I want the strain along [1-100] under uniaxial stress at which AlGaIn2Se3S (P3m1) has a uniaxial stress of -1.2 GPa, to within 0.1 GPa. To find it, I run PET-MAD-S 1.6+D3(BJ) calculations in UPET. I can only carry out calculations at -1.6, -0.8, +0.8 and +1.6 % and at no other setting.

Starting at +0.8 %, I get 0.6 GPa.

The result is too high. I know that more stretching needs more tensile stress, so the next setting is -0.8 %. It gives -0.6 GPa.

A straight line through the last two runs reaches the target at about -1.60 %. The nearest available setting is -1.6 %, which gives -1.2 GPa.

That is close enough to the target of -1.2 GPa, and I stop.